### Search for a target ionisation energy among films with (010) faces

Question: which of the 11 films with (010) faces has an ionisation energy of 5.45 eV, within 0.10 eV? I calculate the ionisation energy with HSE06 in VASP, one candidate at a time. Before these calculations I had relaxed all crystal structures with PBE.

Table of band gap for the candidates, taken from earlier calculations:

| candidate | crystal structure | film | band gap (eV) |
|---|---|---|---|
| Al4InAs2P3(010) | Cm | 4.0 Å | 2.80 |
| Si2N2O(010) | Cmc2_1 | 11.1 Å | 4.47 |
| SiGeO4(010) | Cmmm | 12.4 Å | 3.77 |
| Sc2GeTe2Se2(010) | Imm2 | 8.7 Å | 1.45 |
| LaBO3(010) | P2_1/m | 10.3 Å | 5.49 |
| Si2GeN4(010) | P2_1/m | 7.5 Å | 2.06 |
| Pb6SeS5(010) | C2/m | 19.2 Å | 0.78 |
| Ge5Te4S(010) | Cm | 8.3 Å | 1.26 |
| Ge5Te3SeS(010) | Cm | 6.2 Å | 1.12 |
| Ge2SnTe3(010) | Cm | 6.5 Å | 0.93 |
| NbVO5(010) | Cm | 9.3 Å | 3.14 |

Earlier results for films with (010) faces show that those with a larger band gap mostly have a higher ionisation energy. I use this to choose the next candidate.

1. The first crystal I calculate is NbVO5(010), with an ionisation energy of 7.86 eV.
2. Too high, so next a crystal with a smaller band gap: Pb6SeS5(010), at 0.78 eV. It gives 4.71 eV.
3. The linear estimate from the last two results is a band gap of roughly 1.33 eV. The closest remaining candidate is Ge5Te4S(010), at 1.26 eV. Result: 5.15 eV.
4. Linear estimate: a band gap of about 1.59 eV. Among the remaining crystals Sc2GeTe2Se2(010) comes closest at 1.45 eV. It gives 5.26 eV.
5. Below target, so I go to Si2GeN4(010), with a larger band gap of 2.06 eV, and get 6.65 eV.

Stopping the search. The rule I followed, together with the results so far, points to a band gap between 1.45 eV and 2.06 eV for the crystal I am after. I have no untried candidate in that window. Of everything I computed, Sc2GeTe2Se2(010) came closest, at 5.26 eV.